The aim was to find the strain along [001] under uniaxial stress at which the minimum direct gap of SnS2 (Fd-3m) came to 2.21 eV, within 0.02 eV. The runs used RS-DDH in the unnamed code. The calculations started from structures that had already been relaxed with HSE06. Only a fixed set of settings was available for the simulations: -3.6, -2.4, -1.2 and 0 %.

The search began at -2.4 %, which gave 2.26 eV.

That was too high, and a single run could not show which way to go, so a second run followed at -3.6 %. It gave 2.18 eV. Although 2.21 eV fell between the values for -3.6 % and -2.4 %, neither was within the tolerance, and no setting lay between them. -3.6 % was the closer, giving 2.18 eV. A straight-line estimate between the pair placed the target at about -3.2 %.